### Finding the pressure at which Sn (diamond) reaches a given change in volume per atom

Consider Sn (diamond). Calculations with PBE+D3(BJ) in CP2K 2026.2 are used to find the pressure at which its change in volume per atom equals -2.51 %, to within 0.20 %. The setting cannot be varied freely here, because results can be obtained at 0.5, 1, 1.5 and 2 GPa and at no other values.

At 2 GPa, the starting point, the result is -4.72 %. The first run sat at the very edge of the available settings, and its value came out too low. That leaves only one direction in which to move, so the next run uses 1 GPa. The result is -2.53 %. The result lies within the tolerance, and the search for -2.51 % is complete after two runs.